Search over 14 crystals that contain silver for a product of resistivity and mean free path of 8.470 ×10⁻¹⁶ Ω m², to within 0.300 ×10⁻¹⁶ Ω m². Calculations: PBEsol in VASP, one crystal at a time.

From previous calculations, the volume per atom of each candidate is as follows.

```
candidate           volume per atom (Å³)
Ag2Sn (R-3m)                       19.47
Co2NiAg (R3m)                      12.06
In2Ag (P4/mmm)                     22.32
Cu2Ag (P4/nmm)                     13.74
Cu2Ag (Immm)                       13.19
AlCu2Ag (Heusler)                  13.49
SrAg2Ge2 (I4/mmm)                  20.85
Al2Ni2Ag (R-3m)                    13.39
InAg5 (R32)                        17.31
In2Ag2SnSb (P-4m2)                 24.44
In2CuAg (P-3m1)                    20.15
In2Cu3Ag (P3m1)                    16.20
TiAl2Ag (P4/mmm)                   15.71
In4NiAg (P4/mmm)                   21.15
```

Past results for crystals that contain silver: where the volume per atom is larger, the product of resistivity and mean free path is mostly larger too. Choosing candidates on that basis.

Run 1: Ag2Sn, with a product of resistivity and mean free path of 9.823 ×10⁻¹⁶ Ω m².

Too high, so next a crystal with a smaller volume per atom: In2Cu3Ag (volume per atom 16.20 Å³), which gives 8.727 ×10⁻¹⁶ Ω m².

Match found: this is the crystal that was looked for. Search closed.